We want the strain along [001] under uniaxial stress at which Ni3PtSi3Ge (Pm) has a density of 8.47 g/cm³, to within 0.01 g/cm³, and we find it with r2SCAN calculations in the unnamed plane-wave code. The possible settings are -3, -1.5, 0, +1.5 and +3 %. Runs at other values are not an option.

The search opens at 0 %, with a result of 8.37 g/cm³. Physics gives a clear hint here, since stretching a crystal usually lowers its density. As the value so far is too low, the next step is -3 %, which yields 8.47 g/cm³. That is close enough, and the search ends.